# A target minimum direct gap among crystals that contain lead

Using PBE in GPAW, I calculate the minimum direct gap of one candidate at a time until one of 11 crystals that contain lead reaches 2.288 eV, within 0.070 eV.

The table shows the volume per atom of the candidates, taken from earlier calculations.

| candidate | volume per atom (Å³) |
|---|---|
| BaSrSnPbO6 (I-4) | 14.95 |
| Cs2SnPbI6 (P4/m) | 49.87 |
| HgSnPb4Se6 (P-3m1) | 28.56 |
| Sr2HfPbO6 (Fm-3m) | 14.91 |
| CaHgPbSe3 (P-6) | 36.47 |
| ZrSnPb2O6 (P4/mmm) | 14.26 |
| HfTi2Pb3O9 (P-3m1) | 13.30 |
| Pb2SbI (P3m1) | 41.97 |
| Cs2GePbBr6 (P4/mmm) | 39.62 |
| ZnPb2SeS2 (P3m1) | 25.34 |
| Si4GePbN8 (I-4) | 11.26 |

Earlier results for crystals that contain lead show that those with a larger volume per atom mostly have a smaller minimum direct gap. I use this to guide my choice.

My first calculation is for CaHgPbSe3, and it gives 0.668 eV. The value falls short of the target, so I move to HfTi2Pb3O9, whose volume per atom of 13.30 Å³ is smaller. The calculation gives 2.287 eV. With this crystal I have found the one with 2.288 eV, after two runs in all.